### A search among indium vacancies for a chosen defect formation energy

My question here is which of 9 indium vacancies reaches a defect formation energy of 2.8 eV, with a tolerance of 0.2 eV. I answered it by calculating candidates one after another with MACE-MPA-0 in MACE. From earlier calculations, the outward shift of the neighbours of each candidate is already known. I list these values in the following table.

| candidate | crystal structure | defect | mean outward shift of neighbours (Å) |
|---|---|---|---|
| Sc3InO | Pm-3m | In vacancy, cell of 34 atoms | 0.019 |
| GaInP2 | P-4m2 | In vacancy, cell of 31 atoms | -0.204 |
| Al2InAsP2 | Imm2 | In vacancy, cell of 29 atoms | -0.305 |
| AlGaIn2O6 | Cm | In vacancy (4-fold site), cell of 29 atoms | -0.103 |
| Y2ScInN4 | C2/m | In vacancy, cell of 31 atoms | 0.145 |
| MgIn2O4 | spinel | In vacancy, cell of 27 atoms | 0.215 |
| In4SbP3 | P3m1 | In vacancy (site 3 of 4), cell of 31 atoms | -0.157 |
| AlInSbAs | P3m1 | In vacancy, cell of 35 atoms | -0.256 |
| La3InN | Pm-3m | In vacancy, cell of 39 atoms | 0.063 |

Among indium vacancies, a larger outward shift of the neighbours has mostly gone together with a higher defect formation energy in earlier results, and I let this guide my choice.

The first candidate is the In vacancy in GaInP2, with a defect formation energy of 2.4 eV. The result is below the target. Moving to a larger outward shift of the neighbours, I took the In vacancy in In4SbP3, at -0.157 Å, which gives 2.9 eV. This is the crystal I was looking for, so the search ends here, after two runs.